I looked for the pressure at which the mean nearest-neighbour distance of NaInB2C2 (P-3m1) comes to 1.986 Å, within 0.001 Å, using PBEsol in VASP. The available settings for runs are 0, 1.5, 3 and 6 GPa, and no others.

I started at 0 GPa, which gives 1.998 Å. The value so far is too high. Since pressure usually brings the atoms closer together, the next run was 3 GPa, which gave 1.986 Å. That is close enough to 1.986 Å, so no further runs are needed.